Target: a minimum direct gap of 3.19 eV, within 0.05 eV, among 8 crystals of two elements. Each candidate is calculated separately with rev-vdW-DF2 in Quantum ESPRESSO 7.5. The geometries used here were relaxed with r2SCAN first. For reference, the mean atomic mass of each candidate, known beforehand:

| candidate | structure | mean atomic mass (u) |
|---|---|---|
| Si13C | R3 | 26.94 |
| ZnS | zinc blende | 48.72 |
| PtS | P4_2/mmc | 113.57 |
| Si13Ge | R3 | 31.27 |
| Si13Sn | R3 | 34.56 |
| SiC | R3m | 20.05 |
| GaP | R-3m | 50.35 |
| ZnP2 | P2_1/c | 42.44 |

Among crystals of two elements, a higher mean atomic mass has mostly gone with a smaller minimum direct gap in earlier results, so the search uses that as a guide. Si13C goes first and comes out at 1.32 eV. Too low. Going to a lower mean atomic mass, I picked SiC (20.05 u), which gives 3.21 eV. That is the one. Finished after two runs.